## Finding the strain along [010] under uniaxial stress that gives WMo2 (Fmmm) the density I want

To find the strain along [010] under uniaxial stress at which WMo2 (Fmmm) has a density of 13.002 g/cm³ (within 0.010 g/cm³), I ran a series of PBE calculations with VASP. The choice is restricted to -2, -1, 0, +1 and +2 %, since those are the only settings at which runs can be made.

At 0 %, the first result is 13.047 g/cm³.

At this point the result is too high. We know that stretching a crystal usually lowers its density, so the search moves to +2 %, and that run gives 12.947 g/cm³.

A straight line through the last two runs reaches the target at about +0.9 %. The nearest available setting is +1 %, which gives 12.998 g/cm³.

This is close enough to the target of 13.002 g/cm³, and the search ends after three runs.

Putting the runs together in the order they were made gives the following table.

| strain (%) | density (g/cm³) |
|---|---|
| 0 | 13.047 |
| 2 | 12.947 |
| 1 | 12.998 |